## Au (fcc): reaching a target density by varying the biaxial strain in the (001) plane

We want to find the biaxial strain in the (001) plane at which the density of Au (fcc) reaches 19.305 g/cm³, within 0.006 g/cm³. To answer this, we run PBEsol calculations in Quantum ESPRESSO 7.5. Only the following settings can be computed: -0.8, 0, +0.8 and +1.6 %.

At +0.8 %, the first calculation yields 19.290 g/cm³.

We know that stretching a crystal usually lowers its density. With the current value too low, this points to 0 % as the next setting, and the run there gives 19.318 g/cm³. At this point the search stops. The results for 0 % and +0.8 %, two adjacent settings, enclose the target of 19.305 g/cm³, but neither is within the tolerance, and no setting lies between them. Of the two, 0 % comes closest with 19.318 g/cm³. Interpolating linearly, one would expect the target near +0.37 %.